**Maximum zone-centre phonon frequency without LO shift of Si7Ge (Pm) as a function of strain along [001] under uniaxial stress**

Calculations in UPET with PET-MAD-S 1.6 are used here. They should find the strain along [001] under uniaxial stress at which Si7Ge (Pm) reaches a maximum zone-centre phonon frequency without LO shift of 504 cm⁻¹, within 1 cm⁻¹. Only a limited set of settings is available. It consists of -2.4, -1.2, 0, +1.2 and +2.4 %.

At 0 %, the first run gives 501 cm⁻¹. This falls short of the target. A single point cannot show the way. At +1.2 %, the second run gives 498 cm⁻¹. The linear estimate from the last two runs is −1.2 %. Nearest to that is −1.2 %, which gives 504 cm⁻¹. This is within the tolerance. The search ends.